At which biaxial strain in the (001) plane does the density of ReWSe2S2 (Pm) reach 8.79 g/cm³, within 0.03 g/cm³? LDA calculations in SIESTA answer this. Only 0, +1.5, +3 and +4.5 % are available as settings for the runs.

Starting point: 0 %, giving 9.12 g/cm³. The value so far is too high. Since stretching a crystal usually lowers its density, the next setting is +1.5 %, which gives 8.96 g/cm³. From a straight line through the last two points, the target lies at about +3.1 %. At +3 %, the nearest available setting, the run gives 8.78 g/cm³. That meets the target 8.79 g/cm³ within the tolerance. Search complete after three runs.